The question is at which biaxial strain in the (0001) plane the minimum direct gap of MoSeS (P-3m1) reaches 0.63 eV, within 0.02 eV. Calculations with LDA in CP2K 2026.2 answer it. The crystal structures had been relaxed with r2SCAN+D3(BJ) before these calculations. Only the settings -1.6, -0.8, 0, +0.8 and +1.6 % are available for runs.

At -1.6 %, the first run gives 0.92 eV. Step one took the extreme setting. The value came out too high. This leaves settings on a single side. -0.8 % is chosen next. The result is 0.81 eV. A straight line through the last two runs reaches the target at about +0.51 %. The nearest available setting is +0.8 %. It gives 0.63 eV. This matches the target of 0.63 eV closely enough. The search ends.